## InHgAsS3 (Cc): setting the mean nearest-neighbour distance by biaxial strain in the (001) plane

Calculations with PBE, run in CP2K 2026.2, are used to find the biaxial strain in the (001) plane at which InHgAsS3 (Cc) has a mean nearest-neighbour distance of 2.4568 Å to within 0.0005 Å. Only the following settings can be calculated: -0.75, 0, +0.75 and +1.5 %.

The first run, at -0.75 %, gives 2.4465 Å. Because stretching a crystal usually moves its atoms apart, a value that is too low points towards 0 %. That setting yields 2.4501 Å. A straight line through the last two runs reaches the target at about +1.40 %. The nearest available setting is +1.5 %, which gives 2.4569 Å. The result is close enough to the target, and no further runs are needed.